We seek the pressure at which Pb (fcc) attains an elastic constant C12 of 41.0 GPa to within 1.0 GPa, determining it through PET-OMAD-S calculations in UPET 0.3.1. Because runs can be performed only at 0, 1, 2 and 4 GPa, the discussion that follows is confined to these settings.

At 4 GPa, the initial calculation yields 57.2 GPa.

A value that is too high at the very end of the range leaves only the settings on one side to be tried, and the search accordingly moved to 1 GPa, where the result was 40.9 GPa.

The result is therefore close enough to the target, and the search concluded after two runs.

Between the calculated settings, exactly 41.0 GPa would correspond to roughly 1.02 GPa.